### SnO2 (P4_2/nmc): density against share of Sn replaced by Zr

Runs in the unnamed code with r2SCAN are used to find the share of Sn replaced by Zr at which the density of SnO2 (P4_2/nmc) comes to 6.3 g/cm³, to within 0.1 g/cm³. No setting other than 0, 25, 50, 75 and 100 % can be run.

The search begins at 0 %, which gives 7.3 g/cm³. Since the first run sat at the edge of the available settings and its value was too high, the remaining settings all lie on one side. Of these, 50 % is tried next and gives 6.6 g/cm³. A straight line through the two latest points meets the target at roughly 71 %. Next is 75 %, the nearest available, giving 6.3 g/cm³. That meets the target of 6.3 g/cm³ within the tolerance, so no further runs are needed.